Finding the pressure that gives ScAl3 (Cu3Au type) a target volume per atom

We look for the pressure at which ScAl3 (Cu3Au type) has a volume per atom of 16.208 Å³, within 0.080 Å³, using PBEsol calculations in GPAW 26.7.0. Calculations are available only at the following settings: 0, 4, 8 and 12 GPa.

At 0 GPa, the result is 16.915 Å³.
So far the result is too high. It is known that pressure lowers the volume per atom. The search therefore continues with 8 GPa and obtains 15.697 Å³.
The linear estimate from the last two runs is about 4.6 GPa. We take 4 GPa, the nearest setting available, and obtain 16.250 Å³.
With this value inside the tolerance, no further runs are needed.